Crystals that contain aluminium: search by shear modulus

This page follows a search among 16 crystals that contain aluminium for a shear modulus of 62.41 GPa, within 4.00 GPa. Each candidate gets its own PET-OMAD-S calculation in UPET. The following table gives the formation energy of the candidates, taken from earlier calculations.

```
candidate      structure  formation energy (eV/atom)
ScAl2In3N6            Cm                     -0.7244
Y3Sc2AlN6           P3m1                     -1.7517
ScAlGa              Imma                     -0.5409
Al4P3N             P-43m                     -0.6383
AlIn3N4             P3m1                     -0.3031
Al4BiP3             Amm2                     -0.3141
Y2Sc2AlN5            R3m                     -1.7465
AlSb           rock salt                      0.0280
Al2GaBiAs2          P3m1                     -0.1547
AlGa2P3            I-4m2                     -0.4556
Al3Ga2SbAs2P2         Cm                     -0.3481
AlIn4As3P2            Cm                     -0.2467
AlRh2Mo           P4/mmm                     -0.6087
Al2In             I4/mmm                      0.1262
Al2In3SbP4            Cm                     -0.2585
Al3InSb3As            Pm                     -0.1436
```

The choice of candidates follows earlier results for crystals that contain aluminium, in which those with a higher formation energy mostly show a lower shear modulus.

First comes AlSb, with a result of 19.33 GPa. Too low, so we pick AlRh2Mo, with a lower formation energy of -0.6087 eV/atom, and get 127.05 GPa. Fitting a straight line to the last two results gives about -0.2266 eV/atom for the formation energy. The closest candidate left is AlIn4As3P2 (-0.2467 eV/atom), which yields 28.44 GPa. From the last two points, a straight line gave about -0.3714 eV/atom for the formation energy at the target. Al3Ga2SbAs2P2, with -0.3481 eV/atom, was nearest among those left and gave 36.68 GPa. The value falls short, and ScAlGa (formation energy -0.5409 eV/atom, which is lower) comes next, giving 59.70 GPa. This crystal meets the target of 62.41 GPa, so the search ends after five runs.